Calculations with LDA in SIESTA 5.4.2 are used to find the pressure at which the density of Pd4SiGe3 (Pm) comes to 9.679 g/cm³, allowing a deviation of 0.050 g/cm³. Only the settings 0, 5, 10 and 20 GPa are accessible to calculation.

The initial run is made at 20 GPa. It gives 10.090 g/cm³.

The value obtained so far is too high. Since pressure raises the density, the next run is made at 5 GPa, which gives 9.414 g/cm³.

A linear estimate from the last two results places the target near 10.9 GPa. The run is therefore made at 10 GPa, the closest setting available, and yields 9.660 g/cm³.

This value lies within the tolerance, so no further runs are needed.